A density of 4.825 g/cm³, within 0.090 g/cm³, is the target. The 11 candidates are crystals of space group P4/mmm that contain oxygen, and each is calculated individually with PBEsol in GPAW. Each candidate's mean atomic mass is already available. The values are given below.

```
candidate  mean atomic mass (u)
SrCuO2                    45.79
K2TaNbO6                  44.80
Sc2BiIO4                  61.22
CdCuO2                    51.99
ZrHfCd2O6                 59.05
CaZrAl2O6                 28.13
Ba2VSbO6                  54.34
NaYGe2O6                  35.31
BaSn2PbO6                 67.79
La2ScRuO6                 51.98
CaCdO2                    46.12
```

For crystals of space group P4/mmm that contain oxygen, earlier results link mean atomic mass and density. Those with a higher mean atomic mass mostly have a higher density. This relation guides the choice.

The first candidate, SrCuO2, gives 5.829 g/cm³. Since the result lies above the target, a crystal with a lower mean atomic mass is taken next: NaYGe2O6, at 35.31 u, which gives 5.611 g/cm³. Since the result is too high, CaZrAl2O6 is chosen next for its lower mean atomic mass of 28.13 u. It yields 4.773 g/cm³. With this result, the target of 4.825 g/cm³ is met within the tolerance. The crystal sought has thus been found.